Which of 12 crystals of space group I-4m2 has a mean nearest-neighbour distance of 2.410 Å, within 0.030 Å? We calculate the mean nearest-neighbour distance for one candidate at a time, with PBE in VASP. Each candidate comes with a known mean atomic mass, listed below.

```
candidate,mean atomic mass (u)
Ga2TlAs3,94.77
Zn2CdO3,48.53
Zr2HfSiO8,43.08
Si2Ge,42.93
Cd5Te2S3,91.34
SrZnPdSi2,63.12
ScGaGeSe4,71.88
Ga2TlP3,72.79
Hg5TeSe2S2,135.26
SmGa3Cu,84.61
MgCd2Te3,105.32
RbFeNiAs2,69.97
```

Earlier data on crystals of space group I-4m2 show a trend. Those with a higher mean atomic mass mostly also have a larger mean nearest-neighbour distance. We let this trend guide the search.

1. Candidate one is SrZnPdSi2. The calculation gives 2.636 Å.
2. Above the target. Next comes Si2Ge, with a lower mean atomic mass of 42.93 u. It gives 2.397 Å.

This crystal fits the target of 2.410 Å. We end the search here.